Finding the pressure at which Ga4InP5 (R3m) has the desired volume per atom

Calculations with PBEsol, run in Quantum ESPRESSO, are used to find the pressure that gives Ga4InP5 (R3m) a volume per atom of 21.067 Å³ within 0.030 Å³. Calculations are possible at 0, 0.5, 1 and 1.5 GPa and at no other settings.

The search begins at 0 GPa, with a result of 21.139 Å³. It is known that pressure lowers the volume per atom. With the current value too high, this points to 0.5 GPa as the next setting, which gives 21.010 Å³. Result: no setting found. The target (21.067 Å³) lies between the values from 0 GPa and 0.5 GPa, two neighbouring settings, and both miss the tolerance. The closest value is 21.010 Å³, from 0.5 GPa. A linear estimate between them gives about 0.28 GPa.